# Identifying a crystal with a set maximum zone-centre phonon frequency without LO shift among crystals that contain zinc

Among 10 crystals that contain zinc, we search for one with a maximum zone-centre phonon frequency without LO shift of 622.61 cm⁻¹ within 20.00 cm⁻¹. Candidates are computed one by one using SevenNet-l3i5 in SevenNet 0.13.0. The mean atomic mass of each candidate is already known and listed below.

| candidate | structure | mean atomic mass (u) |
|---|---|---|
| ZnCu2O3 | P-3m1 | 40.08 |
| Zn3TeSeS | P3m1 | 72.46 |
| ZnHgPb6Te8 | P2/m | 158.12 |
| ZnCu2SiO4 | P-3m1 | 35.57 |
| ZnGaCu2 | P4/mmm | 65.55 |
| Zn4Cu2AuRh | Pmmm | 86.06 |
| ZnCu2SiS4 | Pmn2_1 | 43.60 |
| Mg2ZnCd3O6 | P2/m | 45.60 |
| Zn2HgO3 | Cm | 63.22 |
| ZnAlInO4 | R3m | 38.74 |

For crystals that contain zinc, earlier results show that a higher mean atomic mass mostly goes with a lower maximum zone-centre phonon frequency without LO shift. This trend guides the choice of the next candidate.

1. The calculation for ZnCu2O3 comes first and returns 442.29 cm⁻¹.
2. A lower mean atomic mass is needed, and ZnCu2SiO4 (35.57 u) is calculated next, returning 742.96 cm⁻¹.
3. A higher mean atomic mass is needed, and ZnAlInO4 (38.74 u) is calculated next, returning 644.82 cm⁻¹.

The search concluded without a match. Based on the results obtained and the rule guiding the selection, the desired crystal should have a mean atomic mass between 38.74 u and 40.08 u, yet none of the remaining untried candidates falls within this range. The closest computed value, 644.82 cm⁻¹, was found for ZnAlInO4.